Goal: find the biaxial strain in the (001) plane that gives SiGe (P2_1/m) a mean nearest-neighbour distance of 2.3955 Å, to within 0.0020 Å. Each run is a PBEsol calculation in VASP 6.6.1. The search is limited to -2.4, -1.2, 0, +1.2 and +2.4 %. Runs at other settings are not possible.

First run: 0 %, giving 2.3778 Å. The value so far is too low. Since stretching a crystal usually moves its atoms apart, the next setting is +2.4 %. It gives 2.3949 Å. That matches 2.3955 Å within the tolerance, and the search is done.